Our question: at what pressure does the lattice parameter a of Ga2In4As5P (P3m1) reach 4.069 Å, within 0.004 Å? We answer it with LDA calculations in CP2K. The available settings are 0, 1.5, 3 and 4.5 GPa. No values in between can be computed here.

First try: 0 GPa. This gives 4.152 Å. So far the value is too high. Since pressure usually shortens the lattice parameters, the search moves to 1.5 GPa. That run gives 4.120 Å. Fit a straight line to the last two points. The target falls at roughly 3.9 GPa. So we run at 4.5 GPa, the nearest setting. We get 4.066 Å. This is close enough to the target of 4.069 Å. We stop here.